The aim is to find the pressure at which the mean nearest-neighbour distance of Al2SbP (R3m) equals 2.414 Å to within 0.004 Å. I use r2SCAN calculations carried out with VASP. Calculations were feasible at 0, 2, 4 and 8 GPa and at no other setting.

My first run, at 2 GPa, gives 2.431 Å. At this point my result was too high. It is known that pressure usually brings the atoms closer together, so the next setting I chose was 4 GPa, and it yielded 2.412 Å. This is close enough to 2.414 Å to meet the tolerance, and I stopped there. Interpolated between the runs, the exact value of 2.414 Å lies at about 3.79 GPa.